Which of 12 crystals of space group I-4 has a formation energy of −2.275 eV/atom, within 0.100 eV/atom? We compute the formation energy one candidate at a time with WC in SIESTA 5.4.2.

The table lists the volume per atom of each candidate, taken from earlier calculations.

| candidate | volume per atom (Å³) |
|---|---|
| La8Sn5Pb | 32.8 |
| GaInHgTe4 | 32.8 |
| Zr2TiGeO8 | 10.6 |
| ZnAu2SiS4 | 20.1 |
| Zr2TiNbO8 | 10.8 |
| Zr2HfTiO8 | 10.9 |
| Zr2TiSiO8 | 10.3 |
| LiGeBO4 | 10.1 |
| MgCdSi2As4 | 24.0 |
| Al2CdS4 | 22.2 |
| LiAlGeO4 | 12.3 |
| Cd2GeSnAs4 | 27.0 |

Earlier results show that, for crystals of space group I-4, the formation energy is mostly higher when the volume per atom is larger. This guides which candidate comes next.

For GaInHgTe4, the first candidate, the result is −0.272 eV/atom. Above the target, hence ZnAu2SiS4 next, whose volume per atom of 20.1 Å³ is smaller. Result: −0.394 eV/atom. Since the value is too high, we pick LiGeBO4 with its smaller volume per atom (10.1 Å³) and obtain −2.211 eV/atom. That is within tolerance. This crystal is the one looked for, and the search ends.